The question for ZnTe (P6_3mc) is which biaxial strain in the (0001) plane puts its volume per atom at 27.853 Å³, allowing 0.060 Å³ either way. We find out with AM05 calculations in VASP 6.6.1. The settings available for the runs were -1, 0, +1 and +2 %, and no others.

The search begins at 0 %, with a result of 28.223 Å³.

The value so far is too high. Since stretching a crystal usually gives it more volume, the next setting should lie on the side that corrects this, so we try -1 %, which gives 27.816 Å³.

With this result inside the tolerance, we can stop the search.

If we interpolate between the runs, a value of exactly 27.853 Å³ would lie near -0.91 %.